### Tuning the surface energy of AlN (wurtzite) by thickness of a film with (10-10) faces

Target: a surface energy of 2.340 J/m² for AlN (wurtzite), within 0.008 J/m². Setting: thickness of a film with (10-10) faces. Method: PBEsol in Quantum ESPRESSO 7.5. Calculations are available only at 5.4, 8.1, 10.8 and 13.5 Å.

The first run, at 10.8 Å, gives 2.357 J/m². This is too high. One run does not show which way to go. A second run at 5.4 Å gives 2.210 J/m². The target lies between the results at 5.4 Å and 10.8 Å. The next run, at 8.1 Å, gives 2.337 J/m². The result lies within the tolerance. The search ends after three runs.